La2AlFeO6 (R-3): finding the biaxial strain in the (0001) plane that gives the wanted band gap

At what biaxial strain in the (0001) plane does the band gap of La2AlFeO6 (R-3) reach 0.183 eV, within 0.020 eV? We answer this with PBE calculations in SIESTA. The structures used here come from an earlier relaxation with PBEsol. Keep the available settings in mind. They are -0.8, 0, +0.8 and +1.6 %, and nothing in between.

We start at 0 %. The result is 0.244 eV. This is above the target. One point alone shows no direction, so we add a run at +1.6 %. It gives 0.485 eV. That step went the wrong way. So the next run is at −0.8 %, on the other side. It gives 0.177 eV. The search ends here, after three runs, since this result meets the target within the tolerance.